Determination of the biaxial strain in the (001) plane at which Co2NiPt (C2/m) attains a given mean nearest-neighbour distance

For Co2NiPt (C2/m), the mean nearest-neighbour distance depends on the biaxial strain in the (001) plane. The aim is to find the setting that gives 2.494 Å within a tolerance of 0.001 Å, and EAM calculations in LAMMPS are used for this. Only a limited set of settings is available for the calculations, namely 0, +1.2, +2.4 and +3.6 %.

A starting value of 2.511 Å is obtained at 0 %. A result that is too high was obtained at the extreme setting used first. Hence only the settings on the remaining side need be considered. With +1.2 %, the value 2.502 Å is found.

Drawing a straight line through the two most recent results places the target at about +2.3 %. The calculation is carried out at +2.4 %, the setting closest to this, giving 2.493 Å. The result agrees with the target within the tolerance, so the search is stopped after three runs.